## Finding the pressure that gives Li2FeOsN6 (R-3) a set lattice parameter c

Using PBE in Quantum ESPRESSO, we searched for the pressure giving a lattice parameter c of 12.2294 Å for Li2FeOsN6 (R-3), to within 0.0300 Å. Only the settings 0, 4, 8 and 16 GPa were accessible to the calculations.

The search began at 0 GPa, with a result of 12.4201 Å. The result so far was too high. It is known that pressure usually shortens the lattice parameters, so 8 GPa was chosen next and gave 12.0813 Å. Following a straight line through the previous two runs to about 4.5 GPa, we ran at the nearest setting, 4 GPa, and obtained 12.2353 Å. This met the target of 12.2294 Å within the tolerance after three runs in total.

For reference, the table gives every run in the order it was made.

```
pressure (GPa)    c (Å)
0               12.4201
8               12.0813
4               12.2353
```